## Search for a given Debye temperature among crystals of two elements

To find which of 13 crystals of two elements came to a Debye temperature of 627.00 K, within 20.00 K, candidates were calculated singly in VASP with r2SCAN. Earlier calculations had given the mean nearest-neighbour distance for each candidate, listed in the table below.

| candidate | mean nearest-neighbour distance (Å) |
|---|---|
| VN (wurtzite) | 1.8599 |
| SiSe2 (I-42d) | 2.2890 |
| CdSe (wurtzite) | 2.6573 |
| MoO3 (P4/nmm) | 1.7922 |
| TeO3 (R-3c) | 1.9138 |
| GeSn (P-3m1) | 2.6255 |
| TiO2 (C2/m) | 1.8563 |
| GaP (zinc blende) | 2.3609 |
| NbO (Pm-3m) | 2.1087 |
| PtSi (P4/nmm) | 2.4142 |
| WS3 (ReO3 type) | 2.3285 |
| CaTl3 (Cu3Au type) | 3.4140 |
| HfO2 (P4_2/mnm) | 2.0775 |

In earlier results for crystals of two elements, those with a larger mean nearest-neighbour distance tended to have a lower Debye temperature. Candidates were chosen with this in mind. The calculation for GaP, the starting candidate, gave 451.41 K. The value lay below the target, so TeO3, with a smaller mean nearest-neighbour distance (1.9138 Å), followed. It gave 621.07 K. This crystal matched the target of 627.00 K, and the search was ended after two runs.